Calculations with SevenNet-0 in SevenNet, made for one candidate at a time, are used to identify which of 12 crystals that contain zinc has a maximum zone-centre phonon frequency without LO shift of 764.49 cm⁻¹, within 20.00 cm⁻¹.

The following table lists the volume per atom of each candidate, known from earlier calculations.

| candidate | structure | volume per atom (Å³) |
|---|---|---|
| TiZn2Co | P4/mmm | 13.42 |
| Zn2SiO4 | Pbam | 9.52 |
| Zn2SiGeN4 | Pc | 11.13 |
| Zn2SeS | P3m1 | 21.92 |
| ZnHgTeS | R3m | 28.21 |
| ZnAl4CdO8 | Cm | 10.51 |
| MgZn2CdS4 | P3m1 | 22.38 |
| RbZnCO3F | P-6m2 | 13.80 |
| Zn4Cu4AsP3 | P-43m | 15.63 |
| Zn3CdHgS5 | R3m | 22.66 |
| MgZnSnO4 | Imma | 12.18 |
| Zn2TeSe | P3m1 | 26.60 |

Guided by earlier results for crystals that contain zinc, in which a larger volume per atom mostly came with a lower maximum zone-centre phonon frequency without LO shift, the search picks its candidates accordingly.

As a starting point, Zn2TeSe is calculated, giving a maximum zone-centre phonon frequency without LO shift of 184.89 cm⁻¹.

A smaller volume per atom is needed after this low result, and Zn4Cu4AsP3, at 15.63 Å³, is calculated next, giving 271.89 cm⁻¹.

Too low a result leads to Zn2SiO4, a candidate with a smaller volume per atom (9.52 Å³). The calculation gives 770.36 cm⁻¹.

That crystal meets the target of 764.49 cm⁻¹, and the search stops here.